**The share of Ti replaced by V needed for a target lattice parameter b in TiO2 (Pbca)**

We want the share of Ti replaced by V at which TiO2 (Pbca) has a lattice parameter b of 9.267 Å, to within 0.005 Å. To find it we run MACE-MPA-0 in MACE at several settings. Runs are possible only at 0, 37.5, 50 and 87.5 %.

Starting point: 0 %, which gives 9.282 Å.

The first run sat at one end of the available range and came out too high, so only settings on one side remain. The next run uses 50 % and gives 9.240 Å.

One run at 0 % and one at 50 % enclose the target, so we try 37.5 % between them. The result is 9.256 Å.

We stop here with no setting that works. The results for 0 % and 37.5 % lie on either side of 9.267 Å, and these two settings are next to each other, so there is nothing in between to try. Neither is within the tolerance. The closest is 37.5 %, giving 9.256 Å, and a straight line between the two results crosses the target at about 22 %.

For reference, here are all the runs from this entry, in the order they were done.

\begin{tabular}{lr}
\hline
share replaced (\%) & b (Å) \\
\hline
0 & 9.282 \\
50 & 9.240 \\
37.5 & 9.256 \\
\hline
\end{tabular}